We have 10 crystals of space group C222 and want one whose effective hole mass is 2.51 mₑ, give or take 0.02 mₑ. The effective hole mass is calculated with VASP at the PBE level, one crystal at a time. Earlier calculations give the band gap for every candidate, as shown here.

| candidate | band gap (eV) |
|---|---|
| Ti3Pt3SiGe2 | 0.863 |
| Al3SbAs2 | 0.873 |
| SnC2O6 | 2.131 |
| Al4Ga2SbAs4P | 0.990 |
| Al3As2P | 1.340 |
| Al4Ga2As4PN | 0.309 |
| Zn5Te2SeS2 | 0.958 |
| Mg2ZnCd3Te6 | 1.172 |
| MgZnCd3Te4Se | 0.875 |
| AlGa2P3 | 1.641 |

Among crystals of space group C222, a larger band gap has mostly gone with a larger effective hole mass in earlier results, and this helps us decide what to try next. First, Zn5Te2SeS2: the calculation gives 0.25 mₑ. Too low. Following the rule of thumb, we move to a larger band gap and try SnC2O6 (2.131 eV), which gives 2.51 mₑ. We have found it: SnC2O6 gives 2.51 mₑ after two runs.